# The Young's modulus across crystals of space group R3m: finding a match to a target

Which of 10 crystals of space group R3m has a Young's modulus of 104.42 GPa, to within 9.00 GPa? We calculate the Young's modulus with PET-OMAD-S+D3(BJ) in UPET, one candidate at a time. We already have the mean nearest-neighbour distance for each candidate from previous calculations:

| candidate | mean nearest-neighbour distance (Å) |
|---|---|
| Zn4CdTe2Se3 | 2.484 |
| Mg2Cd2TeS3 | 2.482 |
| InAs3Se3S3 | 2.578 |
| Y2Al2Ga3N7 | 2.142 |
| Mg5TeS4 | 2.449 |
| Bi2TeSeS | 2.859 |
| Y2Al2In3N7 | 2.244 |
| Mo2TeSe2S | 2.498 |
| AlB3Sb3As | 2.224 |
| Al4In3As4P3 | 2.457 |

Earlier results for crystals of space group R3m show that those with a larger mean nearest-neighbour distance mostly have a lower Young's modulus. This guides the choice of the next candidate.

1. For the first candidate, Bi2TeSeS, the calculation gives 60.88 GPa.
2. The value is below the target, so we turn to a crystal with a smaller mean nearest-neighbour distance. For InAs3Se3S3, at 2.578 Å, the result is 68.19 GPa.
3. To bring the value up, we pick Mo2TeSe2S, whose mean nearest-neighbour distance of 2.498 Å is smaller. This yields 109.45 GPa.

The search is therefore over: this crystal meets the requirement.